### Tuning GePbB2O6 (R-3) to a wanted density by varying the biaxial strain in the (0001) plane

To find the biaxial strain in the (0001) plane that brings the density of GePbB2O6 (R-3) to 5.84 g/cm³ (within 0.01 g/cm³), I ran a series of SevenNet-0 calculations with SevenNet 0.13.0. Only the following settings are available for the runs: -3, -1.5, 0, +1.5 and +3 %.

The run at +3 % is the starting point, and it yields 5.67 g/cm³.

The value so far is too low. Since stretching a crystal usually lowers its density, the next setting to try is +1.5 %, and that gives 5.73 g/cm³.

A straight line through the last two runs reaches the target at about -1.2 %. The nearest available setting is -1.5 %, which gives 5.83 g/cm³.

That meets the target within the tolerance, and the search ends here.